Search among 13 crystals of space group R3m for an elastic constant C11 of 266.38 GPa, within 10.00 GPa. Method: MACE-MPA-0 in MACE 0.3.16, one candidate per run. For each candidate, the volume per atom is already available from earlier calculations. Values are listed below.

```
candidate    volume per atom (Å³)
NbVCS                       12.85
WSiC2                       11.50
HfSnO3                      14.90
Al5Sb2P3                    23.90
Al4Bi3AsO12                 11.80
ScBAsP                      18.38
Li4CdAu2Sn                  17.43
HfTi4Al2N7                   9.67
Ni3Sn2IN                    17.38
AlGaIn3As5                  27.18
Al2CuAg                     15.55
In5AsP3N                    24.91
AlB4PN4                      7.94
```

Earlier results for crystals of space group R3m show that those with a larger volume per atom mostly have a lower elastic constant C11. This guides the choice of candidates.

1. The search begins with ScBAsP, which gives 80.76 GPa.
2. That is too low. Next comes a crystal with a smaller volume per atom: AlB4PN4, at 7.94 Å³. It gives 399.21 GPa.
3. From a straight line through the last two points, the target corresponds to a volume per atom of about 12.29 Å³. Al4Bi3AsO12, at 11.80 Å³, comes nearest among those left and yields 261.37 GPa.

This crystal matches the target of 266.38 GPa. The search ends after three runs.